To find which of 12 crystals that contain tellurium has a volume per atom of 32.47 Å³ within 0.60 Å³, candidates are calculated one at a time with PET-OMat-S in UPET.

The mean atomic mass of each candidate is already known and is listed below:

\begin{tabular}{lr}
\hline
candidate & mean atomic mass (u) \\
\hline
CaTe (CsCl type) & 83.8 \\
ZnCd2HgTe4 (I-4) & 125.1 \\
ReMoTe2S2 (Imm2) & 100.2 \\
CdAg2SiTe4 (Ama2) & 108.3 \\
Pb4Te2SeS (P4/mmm) & 149.4 \\
NaCuHgTe2 (P-4m2) & 108.5 \\
Cd2SnTe3 (I4/mmm) & 121.1 \\
BaCrTeS (Pmm2) & 87.2 \\
Li2InPTe (P4/mmm) & 57.5 \\
Cu2TeSe (P-6m2) & 83.4 \\
NiTe (P6\_3/mmc) & 93.1 \\
Ba2Sr2TeSe3 (P4/mmm) & 101.8 \\
\hline
\end{tabular}

Among crystals that contain tellurium, a higher mean atomic mass has mostly gone with a larger volume per atom in earlier results, and the search uses this as a guide. First, ReMoTe2S2 is calculated. Its volume per atom is 22.20 Å³. The result is below the target. The next candidate, Pb4Te2SeS, has a higher mean atomic mass of 149.4 u and gives 32.20 Å³. This is the crystal the search was looking for, found after two runs.